A search of crystals of three elements for a given effective hole mass

Exercise: which of 12 crystals of three elements has an effective hole mass of 2.420 mₑ, within 0.090 mₑ? The effective hole mass is calculated one candidate at a time with SCAN in VASP. The geometries used here come from an earlier relaxation with r2SCAN.

Values of band gap for the candidates, known from earlier calculations, are given in the table.

| candidate | structure | band gap (eV) |
|---|---|---|
| Ga2HgS4 | I-4 | 1.9 |
| Si3GeO8 | C2 | 5.5 |
| TiSiO4 | P-3m1 | 3.7 |
| SnSiO4 | P-3m1 | 2.4 |
| K3TaO8 | I-42m | 3.8 |
| YAlN2 | P4/nmm | 0.8 |
| LaSc3Se6 | Imm2 | 1.0 |
| In7As2P5 | C2 | 0.6 |
| LaSc3O6 | Imm2 | 4.1 |
| Cs2SnAs2 | Ibam | 1.2 |
| Al4Sb3As | R3m | 0.7 |
| TaSN | C2/m | 1.3 |

Among crystals of three elements, a larger band gap mostly goes with a larger effective hole mass, according to earlier results. The search uses this rule. The first candidate is LaSc3O6. Its effective hole mass comes out as 1.128 mₑ. This is too low, so a crystal with a larger band gap is tried next: Si3GeO8, whose band gap is 5.5 eV. It gives 2.414 mₑ. The condition is satisfied, and the search is complete after two runs.